# The electron affinity of films with (11-20) faces that contain nitrogen and how to select by it

Consider 9 films with (11-20) faces that contain nitrogen. Using PBE+D3(BJ) in GPAW, we calculate the electron affinity candidate by candidate until one reaches 4.681 eV within 0.050 eV. The crystal structures used here had been relaxed beforehand with another method, PBEsol.

From earlier calculations we have the band gap for each candidate. These values are shown below.

```
candidate	crystal structure	film	band gap (eV)
GaIn2AsN2(11-20)	P3m1	3.6 Å	1.60
AlGa2P2N(11-20)	P3m1	5.5 Å	0.60
Ga2AsN(11-20)	R3m	3.6 Å	0.64
Al2PN(11-20)	R3m	3.5 Å	2.68
GaInAsN(11-20)	P3m1	7.5 Å	0.63
GaAlN2(11-20)	P3m1	4.7 Å	1.67
Ga2PN(11-20)	P3m1	5.3 Å	1.08
GaInN2(11-20)	P3m1	10.1 Å	0.79
ZnPbPN(11-20)	P3m1	3.8 Å	0.61
```

For films with (11-20) faces that contain nitrogen, earlier results indicate that band gap and electron affinity mostly run against each other. A larger band gap tends to mean a smaller value of electron affinity, and we let this steer the search.

The search opens with Ga2AsN(11-20), whose electron affinity is 3.920 eV. We are below the target and therefore move to a smaller band gap. For ZnPbPN(11-20), at 0.61 eV, we find 4.718 eV. This is the crystal we were looking for, and it took two runs to find it.